Matching a desired change in volume per atom within a set of point defects in crystals that contain tungsten

Suppose we need a crystal with a change in volume per atom of −0.813 %, within 0.100 %, from a set of 17 point defects in crystals that contain tungsten. Calculations with rev-vdW-DF2 in VASP 6.6.1 are done for one candidate after another. For each candidate the distance to the site's neighbours is already known from earlier calculations. These values are collected below.

```
candidate   crystal structure                                              defect  mean distance to neighbours (Å)
WMo3Te8                 P-6m2                          As-doped, cell of 36 atoms                            2.544
NbWTe2S2                P-6m2                                             12.5% P                            2.467
ZrWSeS3                  P3m1                          Re-doped, cell of 24 atoms                            2.445
W4Se5S3                    Pm                                              25% Ta                            2.518
W2TeSeS2                 P3m1                          Nb-doped, cell of 24 atoms                            2.601
WMoTe3S                  P3m1                          In-doped, cell of 24 atoms                            2.787
WSnTe4                  P-6m2                          In-doped, cell of 24 atoms                            3.121
WMo3Te6Se2              P-6m2                          Br-doped, cell of 36 atoms                            2.678
WMoSe4                   Pmma                           I-doped, cell of 24 atoms                            2.789
W4Te2Se3S3               P3m1                          Cl-doped, cell of 36 atoms                            2.486
TaWSeS3                  P3m1                           P-doped, cell of 36 atoms                            2.433
W2Mo2Se7S                P3m1                          Fe-doped, cell of 36 atoms                            2.450
W3MoSe5S3                P3m1                          Cl-doped, cell of 36 atoms                            2.509
TaWSe4                  P-6m2  2.78% As, +0.5% biaxial strain in the (0001) plane                            2.560
TiWMoS6                  P3m1                                            4.17% As                            2.553
W4TeSe6S                 P3m1                          Br-doped, cell of 48 atoms                            2.649
W4TeSe4S3                P3m1                          As-doped, cell of 36 atoms                            2.549
```

Since earlier results for point defects in crystals that contain tungsten show that a larger distance to the site's neighbours mostly goes with a larger change in volume per atom, this trend serves as a guide in the search.

The search opens with NbWTe2S2 with 12.5% P, whose change in volume per atom is −0.974 %. The value lies below the target, so the next candidate should have a larger distance to the site's neighbours. We choose Cl-doped W4Te2Se3S3 (2.486 Å) and obtain −1.222 %. With Cl-doped W4Te2Se3S3 the result moved away from the target, so the distance to the site's neighbours does not account for everything. Since the result is too low, we move to As-doped WMo3Te8, whose distance to the site's neighbours of 2.544 Å is larger. Its result is −1.373 %. Here the rule of thumb fails: As-doped WMo3Te8 lies further from the target, which shows that the distance to the site's neighbours is not the only factor. Since the result is too low, we move to Nb-doped W2TeSeS2, whose distance to the site's neighbours of 2.601 Å is larger. Its result is 0.639 %. Joining the two most recent results by a straight line, the target should lie at a distance to the site's neighbours of roughly 2.560 Å. We therefore try TaWSe4 with 2.78% As (2.560 Å) and obtain −0.792 %. The result agrees with −0.813 % within the tolerance, so this is the crystal that was sought.